The aim here is to find the share of Sr replaced by La at which Sr (fcc) has a volume per atom of 34.6 Å³, give or take 0.9 Å³. Each run uses PBEsol in Quantum ESPRESSO 7.5. Runs can be done only at 0, 25, 50, 75 and 100 %, and at no other settings.

Run one is at 50 % and comes out at 41.3 Å³. Since the result is above the target and one run cannot show the way, the next run is at 75 %. It comes out at 37.3 Å³. Using a straight line through the two latest runs, the estimate is about 92 %. The nearest setting available is 100 %. Result: 34.2 Å³. That falls within tolerance, which finishes the search in three runs.